## Finding the share of B replaced by Al at which BN (single layer) reaches a given mean nearest-neighbour distance

The task is to find the share of B replaced by Al at which BN (single layer) has a mean nearest-neighbour distance of 1.589 Å, within 0.020 Å. For this, calculations are made with PBE+D3 in SIESTA. The choice of settings is limited, since a run can be set up only at 0, 25, 50, 75 and 100 %.

A value of 1.814 Å is found in the first run, which is made at 100 %.
The first run was made at an end of the range, and the value obtained was too high. Only the settings on one side therefore remain, so 75 % is tried next. It gives 1.634 Å.
The value has moved towards the target, but not far enough. So the setting is moved further in the same direction, to 50 %, where 1.549 Å is obtained.
The target of 1.589 Å lies between the results for the neighbouring settings 50 % and 75 %, but neither result is within the tolerance. No setting meets the target. The closest is 50 %, with 1.549 Å. A straight line between the two results reaches the target at about 62 %.